Pressure and the volume per atom of Co3Ni2Pd5 (P3m1)

The task is to find the pressure at which the volume per atom of Co3Ni2Pd5 (P3m1) reaches 13.37 Å³, within 0.03 Å³. PBE calculations in VASP 6.6.1 provide the answer. The setup permits calculations at 0, 2.5, 5 and 7.5 GPa and at no other settings.

The search begins at 7.5 GPa, which gives 12.86 Å³.

The current result is too low, and pressure lowers the volume per atom. The search therefore tries 2.5 GPa next and obtains 13.18 Å³.

From the last two runs, a linear estimate gives about -0.5 GPa. The closest setting is 0 GPa, and it gives 13.36 Å³.

This lies within the tolerance around the target of 13.37 Å³, so the search stops after three runs.

The table below gives the full sequence of runs, in the order in which we made them.

```
pressure (GPa),volume per atom (Å³)
7.5,12.86
2.5,13.18
0,13.36
```